Which biaxial strain in the (001) plane gives Zn2Fe3Co3C2 (P4mm) a mean nearest-neighbour distance of 2.026 Å, to within 0.001 Å? SevenNet-l3i5 runs in SevenNet 0.13.0 settle this. The accessible settings are limited to -2, -1, 0, +1 and +2 %.

At 0 % the first run gives 2.015 Å.

+1 % is chosen next, because the value is too low and stretching a crystal usually moves its atoms apart. It gives 2.022 Å.

The last two runs give a linear estimate of about +1.6 %. At +2 %, the nearest available setting, the result is 2.026 Å.

This lies within the tolerance of the target, so no further run is needed. Total: three runs.